The question to be answered is which of 15 crystals that contain lead has a volume per atom of 27.75 Å³, within 0.70 Å³. The volume per atom is calculated for one candidate at a time with PBEsol in GPAW. Below, each candidate is listed together with its known mean atomic mass.

```
candidate           mean atomic mass (u)
GeSnPb2 (P3m1)                     151.4
InPbSe2 (P4/mmm)                   120.0
Li3GaPbTe4 (P-43m)                  89.8
NaPb3 (Cu3Au type)                 161.1
Nb6SnPb (Pm-3)                     110.4
Cd3PbSe4 (Amm2)                    107.5
Pd6SnPb (Fm-3m)                    120.6
Si5Ge6Pb (C2)                       65.3
Si10GePb (Cm)                       46.7
SnPb2Se3 (I4/mmm)                  128.3
Si3PbC4 (P3m1)                      42.4
Ge7SnPb4 (P3m1)                    121.3
GeSnPb2 (P-4m2)                    151.4
Ge5Pb (P2_1)                        95.1
Ge3Pb (C2/m)                       106.3
```

Among crystals that contain lead, a higher mean atomic mass has mostly been found to go with a larger volume per atom. The choice of candidates is guided accordingly.

1. For Nb6SnPb, taken first, the volume per atom comes out as 18.36 Å³.
2. The value lies below the target. A candidate with a higher mean atomic mass is therefore needed, and NaPb3, with 161.1 u, is calculated, giving 28.36 Å³.

This result is within the tolerance of the target, so the search among the crystals is complete.